We look for a transverse speed of sound of 1.3 km/s, within 0.1 km/s, among 15 crystals that contain tellurium. Each candidate is calculated in turn with PBEsol in VASP.

Below, the candidates are listed with their known mean atomic masses.

| candidate | structure | mean atomic mass (u) |
|---|---|---|
| Tl2Bi2TeSe3 | Cm | 148.90 |
| Mg6TeSeO12 | R-3 | 27.22 |
| ZnIn2Te4 | I-4 | 115.06 |
| Ca4TeSe3 | Pm-3m | 65.60 |
| Ca2Mg4Te3S3 | C2/m | 54.70 |
| Ga2Cu2TeS3 | C2 | 61.29 |
| Li2InPTe | P4/mmm | 57.45 |
| K3NaTe2O6 | P-3 | 40.96 |
| TlAgHg2Te4 | I-42m | 152.98 |
| Sn4Pb2Te3Se3 | P2/m | 125.75 |
| K3TeF | Pm-3m | 52.78 |
| Zn3CdTe2Se2 | P3m1 | 90.21 |
| Zn3HgTe2Se2 | Pmm2 | 101.23 |
| CuTeCN | P6_3mc | 54.29 |
| Zn2Cd2TeSe3 | P3m1 | 90.01 |

Earlier results for crystals that contain tellurium show that those with a higher mean atomic mass mostly have a lower transverse speed of sound. This guides the choice of the next candidate.

1. We start with K3TeF. Its transverse speed of sound comes out as 2.2 km/s.
2. Above the target. Next is Zn3HgTe2Se2, with a mean atomic mass of 101.23 u, which is higher. The calculation gives 1.8 km/s.
3. That is above the target, so the next candidate has a higher mean atomic mass: Sn4Pb2Te3Se3, at 125.75 u. It gives 2.0 km/s.
4. Contrary to the rule of thumb, Sn4Pb2Te3Se3 lands further from the target. The mean atomic mass is clearly not all that counts. We continue. Since the value lies above the target, we take TlAgHg2Te4, whose mean atomic mass is higher at 152.98 u. Its result is 1.3 km/s.

This crystal is the one that was looked for, so the search stops here.